Of 10 crystals that contain gold, we looked for one with a band gap of 1.13 eV to within 0.10 eV, calculating the band gap with HSE06 in Quantum ESPRESSO 7.5 for one candidate at a time. Before these calculations, the crystal structures were relaxed with r2SCAN. For guidance, the mean atomic mass was already available for every candidate, as listed.

| candidate | structure | mean atomic mass (u) |
|---|---|---|
| Ca2AgAu3Si2S8 | P2 | 68.22 |
| AlAuPt2F12 | P-1 | 52.63 |
| LaAuO2 | P6_3/mmc | 91.97 |
| Ca2Ag3AuSi2S8 | P2 | 57.09 |
| YAuO2 | P6_3/mmc | 79.47 |
| RbAu | CsCl type | 141.22 |
| HfAlAu | half-Heusler | 134.15 |
| ZrAlAu | half-Heusler | 105.06 |
| TiAlAu | half-Heusler | 90.61 |
| NaAuC2N2 | R-3 | 45.33 |

We relied on a trend seen earlier for crystals that contain gold, where those with a higher mean atomic mass mostly had a smaller band gap.

1. We started with LaAuO2, which gave 3.76 eV.
2. The value exceeded the target, so we moved to a higher mean atomic mass and took RbAu (141.22 u), which gave 0.45 eV.
3. A straight line through the last two results put the target at a mean atomic mass of about 131.10 u. Of those left, HfAlAu came nearest, at 134.15 u, and gave 1.05 eV.

The target of 1.13 eV was met by HfAlAu, which gave 1.05 eV.